The task is to find a crystal with a minimum direct gap of 4.4 eV, within 0.1 eV, among 11 crystals of space group P3. Calculations run one by one with LDA in VASP 6.6.1.

For each candidate, the formation energy is already known from earlier calculations. The values are:

```
candidate	formation energy (eV/atom)
Cs4WSO6	-2.0110
Li2SnBiAsS6	-0.6493
Si3GeO8	-2.7888
TiSi3O8	-3.1446
Cs4WSeO6	-1.8696
Tl2SnBiAsS6	-0.3835
Si3SnO8	-2.7230
Na2SnBiAsS6	-0.6452
Mg6Te4SeS	-1.0001
Cs4WTeO6	-1.8808
Zn6Te4SeS	-0.4851
```

Known trend for crystals of space group P3: as formation energy rises, minimum direct gap mostly falls. The choice of candidates follows this.

1. Na2SnBiAsS6 is calculated first. It gives 1.4 eV.
2. Too low. So the next pick has a lower formation energy. Si3SnO8, with -2.7230 eV/atom, gives 3.5 eV.
3. That is too low. Next comes a crystal with a lower formation energy: TiSi3O8, at -3.1446 eV/atom. It gives 4.4 eV.

This is the crystal that was looked for. The search ends here.